### Tuning the strain normal to the plane of Si3Ge (R3m) by biaxial strain in the (0001) plane

Using MACE 0.3.16 with MACE-MPA-0, the search determines the biaxial strain in the (0001) plane at which the strain normal to the plane of Si3Ge (R3m) equals -1.2 %, within a tolerance of 0.1 %. Calculations are limited to a fixed set of settings, namely -2.4, -1.2, +1.2 and +2.4 %.

The search begins at -1.2 %, where the calculation gives 0.6 %.

It is known that a crystal that is stretched in a plane usually gets thinner across it. With the value so far too high, the workflow continues on the side this indicates and calculates +1.2 %, which yields -0.6 %.

The linear estimate from the last two runs is about +2.4 %. Taking the nearest available setting, +2.4 %, the calculation gives -1.1 %.

The value is close enough to the target, and the workflow ends the search at this point.